We sought the pressure at which the maximum zone-centre phonon frequency without LO shift of HfTiO4 (I-4m2) reaches 730.90 cm⁻¹, within 4.00 cm⁻¹. The maximum zone-centre phonon frequency without LO shift was calculated with PBE in Quantum ESPRESSO 7.5. Only 0, 5, 10 and 15 GPa are available as settings for the runs.

Starting at 0 GPa, we obtain 659.46 cm⁻¹. The first run, at one end of the range of settings, gave a value below the target. All remaining settings lay on one side of it. We therefore ran 5 GPa next, which gave 686.49 cm⁻¹.

From a straight line through the last two results, the target lies at about 13.2 GPa. At 15 GPa, the closest setting, the value is 733.21 cm⁻¹. This is within the tolerance, and the search ends.